From a set of 10 crystals that contain calcium, a crystal with an elastic constant C13 of 100.6 GPa (tolerance 4.0 GPa) is sought. The calculations are carried out with SevenNet-l3i5+D3(BJ) in SevenNet, for one candidate at a time. The volume per atom of each candidate is known from earlier calculations and is listed below.

```
candidate  structure  volume per atom (Å³)
Ca2TiSiO6     P4/mmm                  10.4
Ca2TaAlO6     P4/mmm                  11.7
BaCaHf2O6     P4/mmm                  14.1
CaMg2Sb2       P-3m1                  27.5
CaMg2Bi2       P-3m1                  29.3
Ca2TiMnO6     P4/mmm                  11.1
CaIn2Te4         I-4                  34.3
Ca4PdS6         R-3c                  20.6
CaPb2I6         P3m1                  41.1
Ca2I3Br         P3m1                  37.4
```

Earlier results for crystals that contain calcium show that those with a larger volume per atom mostly have a lower elastic constant C13. This trend guides the choice of the next candidate. The first candidate is CaPb2I6, whose elastic constant C13 comes out as 7.8 GPa. This lies below the target. With its smaller volume per atom of 20.6 Å³, Ca4PdS6 is calculated next and gives 37.9 GPa. With the value too low, Ca2TiSiO6 is chosen next for its smaller volume per atom of 10.4 Å³. The calculation returns 152.6 GPa. The straight line defined by the last two results meets the target at a volume per atom of approximately 15.0 Å³. The next calculation is therefore for BaCaHf2O6, whose volume per atom of 14.1 Å³ is the closest available, and it gives 76.8 GPa. A linear estimate from the two most recent results places the target near a volume per atom of 12.9 Å³. The closest remaining candidate is Ca2TaAlO6 (11.7 Å³), which yields 101.5 GPa. After five runs, Ca2TaAlO6 is found to meet the 100.6 GPa target, with a calculated value of 101.5 GPa.